# Screening crystals of space group Imm2 for a target formation energy

The question is which of 11 crystals of space group Imm2 has a formation energy of -0.31 eV/atom, within 0.06 eV/atom. I answer it by calculating the candidates one after another with RPBE in SIESTA.

The table below gives the mean nearest-neighbour distance of each candidate, as known from earlier calculations.

| candidate | mean nearest-neighbour distance (Å) |
|---|---|
| TiNbMo2 | 2.738 |
| PdPtBr8 | 2.506 |
| NbWMo2 | 2.771 |
| PdPtCl8 | 2.343 |
| HfTi2SnO8 | 1.994 |
| Ga3SbP2 | 2.468 |
| ZrHfTi3N5 | 2.188 |
| Zr3HfTiN5 | 2.250 |
| AlGaInN3 | 2.107 |
| YAlGaN3 | 2.120 |
| ScAlGaN3 | 2.104 |

Earlier results for crystals of space group Imm2 indicate that the formation energy tends to be higher when the mean nearest-neighbour distance is larger, so I chose candidates with this in mind.

I started with ZrHfTi3N5. Its formation energy comes out as -1.72 eV/atom. Since the result is too low, I moved to TiNbMo2, whose mean nearest-neighbour distance is larger at 2.738 Å. The result is -0.12 eV/atom. Since the result is too high, I moved to PdPtBr8, whose mean nearest-neighbour distance is smaller at 2.506 Å. The result is -0.34 eV/atom. I therefore ended the search here, since this is the crystal I set out to find.